### Strain along [001] under uniaxial stress required for a given band gap of Ba2SnO4 (I4/mmm)

Calculations with optB88-vdW in CP2K are used to find the strain along [001] under uniaxial stress that gives Ba2SnO4 (I4/mmm) a band gap of 2.192 eV, with a tolerance of 0.006 eV. Runs are available at -0.8, 0, +0.8 and +1.6 % and at no intermediate or further settings.

The first calculation is done at 0 % and gives 2.267 eV. The result is too high. A second run at +1.6 % is needed to see the direction of the change and gives 2.190 eV. This is sufficiently close to the target of 2.192 eV, so the search ends after two runs. Interpolated between the calculated points, the setting for exactly 2.192 eV is about +1.558 %.